We want the biaxial strain in the (110) plane that brings the density of Ni (fcc) to 9.24 g/cm³, allowing 0.01 g/cm³ either way. Calculations with PBEsol in GPAW 26.7.0 settle this. The workflow supports runs at 0, +0.5, +1 and +1.5 % and at no other settings.

To begin with, we calculate at +1.5 % and get 9.18 g/cm³. So far the result is too low. We know that stretching a crystal usually lowers its density, and that points the search toward +0.5 %. The run with +0.5 % gave 9.30 g/cm³. From a straight line through the two latest points, the target should lie near +1.00 %. At +1 %, the nearest available setting, we get 9.24 g/cm³. That is within the tolerance, so the search stops here.